Among 11 crystals that contain rubidium, one is sought whose band gap equals 5.174 eV within 0.200 eV. Each candidate is calculated in turn with PBE in Elk 10.4.9. The crystal structures were relaxed beforehand with a different method, PBEsol.

The following table gives the known mean atomic mass of every candidate.

| candidate | mean atomic mass (u) |
|---|---|
| RbF (rock salt) | 52.23 |
| RbBr (rock salt) | 82.69 |
| RbH (rock salt) | 43.24 |
| Rb2PtH6 (Fm-3m) | 41.34 |
| CsRbPtI6 (F-43m) | 130.54 |
| CsRbH2 (R-3m) | 55.10 |
| CsRbSnI3Br3 (C2) | 106.39 |
| RbI (rock salt) | 106.18 |
| RbCl (rock salt) | 60.46 |
| CsRbLiInCl6 (F-43m) | 55.28 |
| Rb2Te (antifluorite) | 99.51 |

Among crystals that contain rubidium, a higher mean atomic mass has mostly gone with a smaller band gap in earlier results, and the search makes use of this. The first calculation is made for RbI and yields 3.938 eV. The result lies below the target, so the search turns to RbBr, whose mean atomic mass of 82.69 u is lower. Its calculated value is 4.374 eV. Since the result is below the target, a crystal with a lower mean atomic mass is chosen next. This is RbCl, whose mean atomic mass is 60.46 u, and its result is 5.058 eV. This crystal meets the target of 5.174 eV within the tolerance, and the search ends after three runs.